## Finding a target ionisation energy in films that contain arsenic

We search 11 films that contain arsenic for one with an ionisation energy of 5.29 eV, within 0.04 eV. Each candidate is calculated separately with r2SCAN in the unnamed plane-wave code.

We already have the mean nearest-neighbour distance of every candidate from earlier calculations. The table shows them.

```
candidate          crystal structure                     film  mean nearest-neighbour distance (Å)
AlGaInAs3(010)                     –  10 Å, As at the surface                                2.488
Al4GaAs4P(11-20)                 R3m                    8.0 Å                                2.401
Al4GaAs5(010)                     Cm                    4.0 Å                                2.384
AlAs(10-10)                 wurtzite                    3.5 Å                                2.385
Ga2In3As5(100)                  Imm2                    6.3 Å                                2.518
Al3InSb3As(11-20)                R3m                   17.3 Å                                2.586
GaInBiAs(11-20)                  R3m                    8.8 Å                                2.564
In2SbAs(110)                   I-42d                    8.9 Å                                2.681
Al5As2P3(100)                   Imm2                    7.9 Å                                2.352
InAs(10-10)                 wurtzite                    3.7 Å                                2.599
CuPbAsO4(010)                    P-1                   11.4 Å                                1.807
```

Among films that contain arsenic, mean nearest-neighbour distance and ionisation energy mostly move in opposite directions: a larger mean nearest-neighbour distance tends to mean a lower ionisation energy. This guides our choice.

The first candidate is AlAs(10-10). Its ionisation energy comes out as 5.91 eV. Above target. In2SbAs(110) has a larger mean nearest-neighbour distance, 2.681 Å, and gives 4.96 eV. Fitting a straight line to the last two results points to about 2.578 Å in mean nearest-neighbour distance. Among those left, Al3InSb3As(11-20) is nearest with 2.586 Å. Its result is 4.81 eV. Against the rule of thumb, Al3InSb3As(11-20) moves away from the target. The mean nearest-neighbour distance is not all that matters. Since the result is too low, the next candidate has a smaller mean nearest-neighbour distance: Al4GaAs4P(11-20), at 2.401 Å, giving 5.62 eV. From the last two results, a straight line gives about 2.476 Å for the mean nearest-neighbour distance. We take AlGaInAs3(010) (2.488 Å) and get 5.31 eV. This crystal fits, and the search is done after five runs.